# Strain along [001] under uniaxial stress as a control on the density of WP2 (C2/m)

We ask at which strain along [001] under uniaxial stress the density of WP2 (C2/m) reaches 9.44 g/cm³, within 0.01 g/cm³, and answer this with LDA calculations in SIESTA 5.4.2. No settings other than -2.4, -1.2, 0, +1.2 and +2.4 % were considered in the runs.

We begin at 0 %, where the calculation yields 9.51 g/cm³. The current value is too high, and the physics offers a clear guide here: stretching a crystal usually lowers its density. Following this, the search turns to +1.2 %, where the value is 9.47 g/cm³. A linear estimate from the last two results places the target near +2.1 %. We therefore run at +2.4 %, the closest available setting, and obtain 9.42 g/cm³. Between the adjacent settings +1.2 % and +2.4 %, the results enclose the target of 9.44 g/cm³, but each lies outside the tolerance, so no setting qualifies. The closest result, 9.42 g/cm³, comes from +2.4 %. A linear estimate puts the crossing at about +1.9 %.